For K4Cd2CS2 (P4/mmm), we look for the pressure that gives a lattice parameter a of 4.8032 Å, accepting a deviation of 0.0060 Å. The runs are done with the unnamed code at the r2SCAN level. For this question, only the settings 0, 0.5, 1, 1.5 and 2 GPa are open to us in the runs.

The starting point is 0.5 GPa, with a result of 4.8966 Å.

Known from physics: pressure usually shortens the lattice parameters. With the current value too high, the search moves to 1.5 GPa and obtains 4.8312 Å.

From a linear estimate through the two most recent runs, the target should lie at about 1.93 GPa. The next run is at 2 GPa, the nearest available setting, and gives 4.8022 Å.

The target is reached within the tolerance after three runs, and the search is complete.

For reference, all runs are collected in the following table in the order they were carried out.

| pressure (GPa) | a (Å) |
|---|---|
| 0.5 | 4.8966 |
| 1.5 | 4.8312 |
| 2 | 4.8022 |